A survey of crystals that contain copper in search of a wanted transverse speed of sound

To find a crystal among 12 crystals that contain copper whose transverse speed of sound is 2.48 km/s, within 0.07 km/s, we run MACE-MPA-0 calculations in MACE 0.3.16 for one candidate at a time.

For each candidate, the mean atomic mass is known in advance, as listed here.

```
candidate             mean atomic mass (u)
SrMgCuBi2 (P3m1)                    118.69
Co4CuRu (C2/m)                       66.72
CuPdSnBi (P3m1)                     124.41
Cu4Hg2GeSnTe8 (Amm2)                116.72
Al2CuRh3 (P4/mmm)                    71.04
CaCu2GeTe4 (Aem2)                    93.77
Al7Co4Cu3 (P3m1)                     43.95
Ti3Al2Ni2Cu3 (Amm2)                  50.56
CoNiCu2 (R-3m)                       61.18
Ti5Cu3 (P4/mmm)                      53.75
VCu3 (P6_3/mmc)                      60.40
Ni7Cu4PdSn4 (Pmmm)                   77.89
```

In earlier results for crystals that contain copper, the mean atomic mass and the transverse speed of sound mostly move in opposite directions, those with a higher mean atomic mass having a lower transverse speed of sound. We follow this trend in choosing.

1. The search opens with CoNiCu2, whose transverse speed of sound is 2.89 km/s.
2. Since the result is too high, we move to Al2CuRh3, whose mean atomic mass of 71.04 u is higher. Its result is 3.31 km/s.
3. Here the rule of thumb fails: Al2CuRh3 lies further from the target, which shows that the mean atomic mass is not the only factor. Being above the target, this points to a higher mean atomic mass, so we try CaCu2GeTe4 at 93.77 u. It yields 1.63 km/s.
4. The last two results, taken along a straight line, point to a mean atomic mass of about 82.27 u. Among those left, Ni7Cu4PdSn4 with 77.89 u is nearest, and it gives 2.49 km/s.

That settles the search: this crystal is the one that was looked for.